# Dependence of the density of states near the Fermi level of FeO (rock salt) on share of Fe replaced by Mg

At what share of Fe replaced by Mg does the density of states near the Fermi level of FeO (rock salt) equal 0.49 states/eV per atom to within 0.02 states/eV per atom? This is determined by LAK calculations in VASP. Before the calculations reported here, each structure was relaxed using r2SCAN. Runs can be performed at 0, 25, 50 and 75 %, and at no other setting.

A first calculation at 0 % returns 0.64 states/eV per atom.

An extreme setting was used first and gave a value above the target. The search is thus confined to the settings on the opposite side, of which 50 % is taken next. It yields 0.50 states/eV per atom. With this result the target of 0.49 states/eV per atom is reached within the tolerance, and the search stops.